Tuning the Fermi velocity of TiMoC (P3m1) by strain along [0001] under uniaxial stress

For TiMoC (P3m1), we look for the strain along [0001] under uniaxial stress that gives a Fermi velocity of 2.13 ×10⁵ m/s within 0.01 ×10⁵ m/s, using PBEsol calculations in VASP 6.6.1. We restrict the calculations to the settings -0.5, 0, +0.5 and +1 %, since the setup admits no others.

We begin with a run at 0 %. It gives 2.08 ×10⁵ m/s.

We are below the target and do not yet know the direction, so we probe -0.5 %. The result is 2.13 ×10⁵ m/s.

That meets the tolerance, so no further run is needed.